Finding a crystal with a chosen band gap among crystals of 5 elements

Our question: which of 11 crystals of 5 elements has a band gap of 3.98 eV, within 0.10 eV? We calculate the band gap for one candidate at a time, with PBE in CP2K. Before these calculations, each structure was relaxed with PBEsol.

The table below lists the mean atomic mass of each candidate. These values are already known.

```
candidate	structure	mean atomic mass (u)
YAlGaInO6	R3	39.6
YSc3AlInN6	Cm	37.5
KLaHfSnO6	F-43m	57.1
Li4TaNb2BiO12	C2	39.8
Ba4NbRuPb2O12	I4/mmm	67.5
NaLiMoSnO6	R3	34.1
Sc4Zn4Cd2PdPt	Cm	80.6
NiPdPt2Ir4Si8	Cm	96.8
CoNiIrRuSi8	Pmm2	53.0
MgScZnAl3O8	R3m	24.5
Mg4Si2GeSnN8	P1	28.5
```

Among crystals of 5 elements, a higher mean atomic mass mostly goes with a smaller band gap. This guides our choice.

1. First up: YAlGaInO6. We get a band gap of 3.02 eV.
2. With the result below the target, the search moved to Mg4Si2GeSnN8, whose mean atomic mass is lower at 28.5 u, and obtained 2.95 eV.
3. Mg4Si2GeSnN8 did not behave as the rule of thumb predicts. Its result lies further from the target. So more than the mean atomic mass is at play. On to the next step. Since the value is too low, a crystal with a lower mean atomic mass is chosen next. This is MgScZnAl3O8, with 24.5 u, and it gives 4.03 eV.

This crystal is the one we were looking for.